Searching crystals of space group P2/m that contain oxygen for a wanted Debye temperature

We're looking through 10 crystals of space group P2/m that contain oxygen for a Debye temperature of 580.4 K, with a tolerance of 10.0 K. The Debye temperature of each candidate is calculated with MACE-MPA-0 in MACE as we go. From earlier calculations we already know the volume per atom of each candidate:

<table>
<tr><th>candidate</th><th>volume per atom (Å³)</th></tr>
<tr><td>NaLiMn2O4</td><td>10.694</td></tr>
<tr><td>Hf3GeO8</td><td>11.991</td></tr>
<tr><td>BaSrSb4O12</td><td>15.735</td></tr>
<tr><td>Ti3GeO8</td><td>10.444</td></tr>
<tr><td>BaSrBi4O12</td><td>17.713</td></tr>
<tr><td>Zr3GeO8</td><td>12.428</td></tr>
<tr><td>GaInAg2O4</td><td>13.951</td></tr>
<tr><td>GeSn3O8</td><td>11.833</td></tr>
<tr><td>Ca4SnPbO8</td><td>13.927</td></tr>
<tr><td>AlIn3Cu4O8</td><td>13.285</td></tr>
</table>

Because earlier results for crystals of space group P2/m that contain oxygen show a larger volume per atom mostly paired with a lower Debye temperature, the volume per atom guides which candidate to try.

We start with BaSrBi4O12, whose Debye temperature comes out as 255.2 K.

The result lies below the target. The next candidate therefore has a smaller volume per atom, namely Zr3GeO8 at 12.428 Å³, and gives 572.2 K.

This is the crystal that meets 580.4 K, and we stop.